Calculations with PET-OMat-S, run in UPET, were set up to find the pressure at which the mean nearest-neighbour distance of Co7Ir3 (P3m1) reached 2.47 Å, give or take 0.01 Å. Only a fixed set of settings was available for the simulations: 0, 2.5, 5 and 10 GPa.

The initial run was made at 0 GPa and gave 2.51 Å. The value so far was too high. Since pressure usually brings the atoms closer together, the next run used 5 GPa, which gave 2.49 Å. A straight line through the last two runs reached the target at about 10.0 GPa. The nearest available setting was 10 GPa, which gave 2.47 Å. This matched 2.47 Å closely enough, and the search was complete.